Search for a specified effective electron mass among crystals that contain iodine

Which of 9 crystals that contain iodine has an effective electron mass of 0.22 mₑ, to within 0.01 mₑ? To answer this, the effective electron mass is calculated for individual candidates in turn, using PBE in ABINIT. The following table summarises the minimum direct gap of the candidates, taken from earlier calculations.

```
candidate                  minimum direct gap (eV)
CsBaI3 (cubic perovskite)                    3.712
BaLi2I4 (P-42m)                              3.839
TlPbI3 (cubic perovskite)                    1.411
Li6Se2ICl (P4/mmm)                           3.540
Na3I2Cl (P-3m1)                              3.268
RbPbI2Br (P4/mmm)                            1.488
Cs2IBr (P4/mmm)                              3.743
ScSnSe2I (I-4m2)                             0.708
Cs2SnICl5 (I4mm)                             1.619
```

Previous results for crystals that contain iodine suggest that a larger minimum direct gap is mostly accompanied by a larger effective electron mass. The next candidate is chosen on this basis.

A first calculation, for Cs2SnICl5, gives 0.56 mₑ. The result lies above the target, so ScSnSe2I is taken next because of its smaller minimum direct gap of 0.708 eV. It gives 0.22 mₑ. The search is therefore complete, with this crystal as the result after two runs.